For 12 crystals of the Cu3Au type, the question is which one has a transverse speed of sound of 3.39 km/s within 0.08 km/s. Runs use PBE with VASP 6.6.1, one crystal at a time.

For every candidate the mean atomic mass is available beforehand:

| candidate | mean atomic mass (u) |
|---|---|
| InPt3 | 175 |
| NbCd3 | 108 |
| CuPd3 | 96 |
| TaRh3 | 122 |
| Cu3Ge | 66 |
| Pt3Pb | 198 |
| TiNi3 | 56 |
| YZr3 | 91 |
| SrGa3 | 74 |
| AgAu3 | 175 |
| CoTc3 | 87 |
| NiCu3 | 62 |

In earlier results for crystals of the Cu3Au type, those whose mean atomic mass is higher mostly have a lower transverse speed of sound. The selection follows this rule, restricted to crystals of the Cu3Au type. The first candidate is NiCu3, with a transverse speed of sound of 2.39 km/s. The result falls short of the target. Next is TiNi3, whose mean atomic mass is lower at 56 u, and it gives 3.43 km/s. This matches the target of 3.39 km/s within the tolerance, so the crystal is the one looked for.